At which biaxial strain in the (001) plane does the band gap of KNbO3 (cubic perovskite) reach 1.413 eV, within 0.008 eV? Calculations with PBE in FLEUR MaX-R8.1 answer this. Only the settings 0, +1, +2 and +3 % are available for runs.

The search begins at 0 %, with a result of 1.521 eV. The search started from an extreme setting. That run gave a value that was too high. All remaining settings therefore lie on one side. The next choice was +1 %, which gave 1.468 eV. By a linear estimate from the last two runs, the target lies near +2.0 %. The closest setting is +2 %. Its result is 1.416 eV. This matches the target within the tolerance, so the search ends after three runs.

The table below lists all runs in the order they were made.

\begin{tabular}{lr}
\hline
strain (\%) & band gap (eV) \\
\hline
0 & 1.521 \\
1 & 1.468 \\
2 & 1.416 \\
\hline
\end{tabular}